The question was at which share of Ca replaced by Zn the volume per atom of CaO (rock salt) comes to 10.2 Å³, within 0.2 Å³. We answered it with LDA calculations in GPAW 26.7.0. The calculations are limited to 0, 25, 50, 75 and 100 %.

A first calculation at 25 % yielded 12.2 Å³.
Since one run alone gives no direction and the value was too high, a second run followed at 50 %. It yielded 11.3 Å³.
A linear estimate from the last two runs places the target near 81 %. We used the nearest available setting, 75 %, and obtained 10.3 Å³.
This meets the tolerance. In total, the search required three runs.